At which biaxial strain in the (001) plane does the band gap of Mg2In2CdSiO8 (Cm) reach 1.43 eV, within 0.01 eV? Calculations with PBE in VASP 6.6.1 are used to find it. Runs are possible at -1.6, -0.8, 0, +0.8 and +1.6 % only.

Run 1, at 0 %: 1.41 eV. This is below the target. One run does not show which way to go, so a second run is made at -0.8 %. It gives 1.43 eV. -0.8 % is the answer, with a result of 1.43 eV.